Calculations with r2SCAN+rVV10 in the unnamed code were used to find at which share of Al replaced by In the lattice parameter a of AlFeCo2 (Heusler) came to 3.997 Å, within 0.010 Å. Calculations could be carried out only at 0, 33.3, 66.7 and 100 %.

The run at 100 % came first and gave 4.184 Å. The value from the first run was too high, and that run had already used a setting at the limit of the range. This left settings on one side only. The run with 66.7 % gave 4.115 Å. A linear estimate from the last two runs gave about 10 %, and the calculation was therefore made at 0 %, the nearest setting, yielding 3.990 Å. With this value inside the tolerance, the search was complete after three runs.